The question here is at which biaxial strain in the (100) plane the mean nearest-neighbour distance of VCoO4 (Cmmm) reaches 1.8727 Å, within 0.0010 Å. I answered it with PBE calculations in VASP 6.6.1. The set of possible settings is -1, 0, +1 and +2 %, and no others can be run.

The first run, at 0 %, gives 1.8845 Å. So far the result is too high. Since stretching a crystal usually moves its atoms apart, the next setting should be -1 %. The run with -1 % gives 1.8731 Å. The result matches 1.8727 Å within the tolerance. So the search stops after two runs.